Among 13 crystals that contain barium, we look for one with a density of states near the Fermi level of 0.614 states/eV per atom within 0.020 states/eV per atom, calculating candidates one at a time with revTPSS in VASP. Structural relaxation was carried out beforehand with PBE. Known values of mean atomic mass for the candidates are given below.

```
candidate  structure  mean atomic mass (u)
Ba2NbAsO6     P4/mmm                 53.85
BaIn4Si3      P4/mmm                 85.11
BaHfGeCl         R3m                105.98
BaNi2As2        C2/m                 80.91
BaAlCdSi2       P3m1                 66.58
Ba2TaSnO6     P4/mmm                 67.03
Ba4AlSn3        Pmm2                116.55
BaPd2As2        C2/m                100.00
BaTaInSi2       Cmmm                 97.85
BaSrCu2O4       Amm2                 52.00
BaMg2Al2          Cm                 47.98
BaCaSi4         P2/m                 48.29
BaHfInSi2       Cmmm                 97.36
```

The choice uses the trend found earlier for crystals that contain barium: a higher mean atomic mass mostly comes with a higher density of states near the Fermi level.

The first candidate, Ba2NbAsO6, gives 0.065 states/eV per atom. A higher mean atomic mass should raise the result, so Ba4AlSn3 (116.55 u) is calculated next, giving 0.605 states/eV per atom. This result is within tolerance of the target, so this is the crystal sought.